# MgO (rock salt): finding the pressure that gives a chosen elastic constant C11

The target is an elastic constant C11 of 294.7 GPa for MgO (rock salt), to within 3.0 GPa. Runs with PBE in VASP at different values of the pressure are used to locate it. The available settings for this search are 0, 1.5, 3 and 4.5 GPa, so the answer has to be taken from these alone.

At 0 GPa, the starting point, the result is 276.5 GPa. The starting setting was at one end of the range, and the value it produced is too low. This leaves only settings on one side to try. We therefore continue with 1.5 GPa, which yields 289.9 GPa. The direction was right and the step too short. A run further on, at 3 GPa, gives 303.3 GPa. Since the settings 1.5 GPa and 3 GPa are neighbours and their results bracket the target of 294.7 GPa without either falling within the tolerance, no available setting satisfies the requirement. The closest is 1.5 GPa, which gives 289.9 GPa. A straight-line estimate puts the target at about 2.0 GPa.